**Reaching a target density in LuY3O6 (R3) by varying the biaxial strain in the (0001) plane**

The aim is to find the biaxial strain in the (0001) plane at which the density of LuY3O6 (R3) reaches 6.00 g/cm³, within 0.01 g/cm³. Calculations with PBE in GPAW 26.7.0 are used to answer this. Runs can be performed at 0, +1.2, +2.4 and +3.6 %, and at no settings in between.

Starting from 0 %, the first result is 6.16 g/cm³. At this point the result is too high. It is known that stretching a crystal usually lowers its density. This points the search toward +2.4 %, where the value is 6.01 g/cm³. The value is close enough to the target, and the search ends after two runs.